Finding a crystal of the desired mean nearest-neighbour distance among crystals of space group P-1 that contain chlorine

The search covered 14 crystals of space group P-1 that contain chlorine, and the aim was a mean nearest-neighbour distance of 1.37 Å, within 0.02 Å. The mean nearest-neighbour distance was obtained for each candidate in turn with HSE06+D3 in VASP.

The table below lists the mean atomic mass of the candidates, which was known before the search began.

| candidate | mean atomic mass (u) |
|---|---|
| HgH4C3NCl2 | 29.6 |
| PdH12C12N2Cl4 | 14.0 |
| C4S3Cl4 | 26.0 |
| GaHgCl4 | 68.7 |
| P2H2C9S2Cl2 | 18.1 |
| CdH14C14N2Cl2O | 12.0 |
| ZnH14C14N2Cl2O | 10.7 |
| HgH14C14N2Cl2O | 14.6 |
| As2H2C9S2Cl2 | 23.2 |
| H5C9SClO | 11.6 |
| H2C9S2N2Cl2 | 16.1 |
| TeH5C9ClO | 17.2 |
| HC4NCl | 14.1 |
| H5SeC9ClO | 14.3 |

In choosing among the candidates, use was made of earlier results for crystals of space group P-1 that contain chlorine: those with a higher mean atomic mass had mostly shown a larger mean nearest-neighbour distance. For PdH12C12N2Cl4, the first candidate, the mean nearest-neighbour distance was 1.29 Å. Since the result was too low, the search moved to P2H2C9S2Cl2, a crystal with a higher mean atomic mass of 18.1 u. Its value was 1.44 Å. A straight line through the two most recent results met the target at a mean atomic mass of about 16.2 u. Since H2C9S2N2Cl2 came nearest with 16.1 u, it was taken next and gave 1.37 Å. This crystal matched the target, and the search was complete after three runs.